**Search for the biaxial strain in the (0001) plane that gives Hf3MoC4 (R-3m) the wanted density**

At which biaxial strain in the (0001) plane does the density of Hf3MoC4 (R-3m) reach 12.002 g/cm³, within 0.020 g/cm³? This was determined with PBEsol calculations in VASP. Runs are restricted to 0, +0.75, +1.5 and +2.25 %.

A value of 11.896 g/cm³ is obtained in the first run, at +1.5 %. The value obtained so far is too low. Since stretching a crystal usually lowers its density, the next run uses 0 %, which gives 12.139 g/cm³. Next, +0.75 % is chosen as the available setting nearest to +0.85 %, where a straight line through the last two results meets the target. It gives 12.016 g/cm³. This lies within the tolerance, so the search ends here.